**Target strain normal to the plane of Sn3TeSeS (I4mm) via control of biaxial strain in the (100) plane**

Target: strain normal to the plane of Sn3TeSeS (I4mm) equal to -0.86 %, tolerance 0.20 %. Variable: biaxial strain in the (100) plane. Method: PBEsol. Program: VASP. Runs are available only at the following settings: -2, -1, +1 and +2 %.

The first run is made at -2 % and gives 1.89 %. As a crystal that is stretched in a plane usually gets thinner across it, a value that is too high indicates on which side to continue. The next run uses +1 % and yields -0.75 %. The search is terminated: the tolerance is satisfied after two runs.